### Target shortest interatomic distance of Cs2O2 (Immm): scan in pressure

Target: shortest interatomic distance of Cs2O2 (Immm) equal to 1.493 Å (tolerance 0.001 Å). Varied: pressure. Method: PBE, the unnamed code. Calculations are available only at -1, 0, 0.3, 0.7, 3, 5, 7.5 and 10 GPa.

A first calculation at 0 GPa gives 1.508 Å. 3 GPa is chosen next. The value so far is too high, and pressure usually brings the atoms closer together. The run with 3 GPa gives 1.499 Å. The last two runs, joined by a straight line, give an estimate of 5.00 GPa. At 5 GPa, the nearest setting available, the result is 1.495 Å. Continuing in the same direction, the run at 7.5 GPa gives 1.489 Å. The target 1.493 Å is bracketed but not met. The results for 5 GPa and 7.5 GPa, two neighbouring settings, both miss the tolerance. 5 GPa is the closer of the two, with 1.495 Å. A linear fit through both results meets 1.493 Å at about 5.83 GPa.